The mean nearest-neighbour distance of PtS2 (single layer) depends on the biaxial strain in its plane. Runs with PET-OMAD-S in UPET 0.3.1 are used to find where it comes to 2.374 Å, within 0.001 Å. Runs can only be done at 0, +1, +2 and +4 %. Nothing in between is available.

A first run at +2 % gives a value of 2.387 Å. The value so far is too high. Since stretching a crystal usually moves its atoms apart, the next run moves to 0 %, which gives 2.374 Å. This lies within the tolerance, and the search ends.